# SiC (R3m): search over biaxial strain in the (0001) plane for a target band gap

Calculations with PBE in VASP 6.6.1 were used to find the biaxial strain in the (0001) plane that brought the band gap of SiC (R3m) to 1.798 eV, within 0.010 eV. We could run the calculations at 0, +1.2, +2.4 and +3.6 %, and at no other settings.

A first calculation at 0 % gave 1.856 eV. The result of the first run, made at an end of the range of settings, was too high. That left only the settings on one side. +1.2 % was tried next and gave 1.797 eV. The search ended here, since the result was inside the tolerance. Total: two runs.